Which biaxial strain in the (001) plane gives LuYV2O8 (I-4m2) a density of 4.93 g/cm³, within 0.01 g/cm³? We address this with PBE calculations in VASP 6.6.1. Calculations are available only at 0, +1, +2 and +3 %.

At 0 %, the first calculation yields 5.15 g/cm³. The result to date is too high. The next step follows from the fact that stretching a crystal usually lowers its density. Setting +2 % gives 5.01 g/cm³. The last two runs define a straight line. This line meets the target at about +3.1 %. We use +3 %, the nearest available setting, and obtain 4.93 g/cm³. The search is complete after three runs, as this result lies within the tolerance.